Using GPAW and GLLB-SC, the minimum direct gap of 10 crystals of three elements is calculated candidate by candidate until one reaches 1.717 eV within 0.030 eV. All geometries come from an earlier relaxation with PBE+D3(BJ).

Already available for each candidate is its mean atomic mass, as listed here.

| candidate | mean atomic mass (u) |
|---|---|
| ZrSeS (P3m1) | 67.42 |
| Ga4Se3S (P3m1) | 68.48 |
| BaSnF4 (P4/nmm) | 55.34 |
| Hf3Se2S4 (P3m1) | 91.29 |
| WMoTe4 (C2/m) | 131.70 |
| W4Te3S5 (Cm) | 106.54 |
| PtSnS4 (C2/m) | 73.67 |
| SnSeS (Cm) | 76.58 |
| MoTeS (P-3m1) | 85.20 |
| Ga2SeS (P3m1) | 62.62 |

Here we rely on earlier results for crystals of three elements, in which a higher mean atomic mass mostly goes together with a smaller minimum direct gap.

A first calculation on Ga2SeS returns 1.991 eV. To bring the result down, the search picks a crystal with a higher mean atomic mass: ZrSeS (67.42 u). It gives 2.076 eV. The value for ZrSeS went the wrong way, which shows that mean atomic mass alone does not decide the outcome. We go on. To bring the result down, the search picks a crystal with a higher mean atomic mass: PtSnS4 (73.67 u). It gives 1.675 eV. Too low, then. Next is Ga4Se3S, whose mean atomic mass of 68.48 u is lower, and it yields 1.713 eV. With this crystal the search ends after four runs.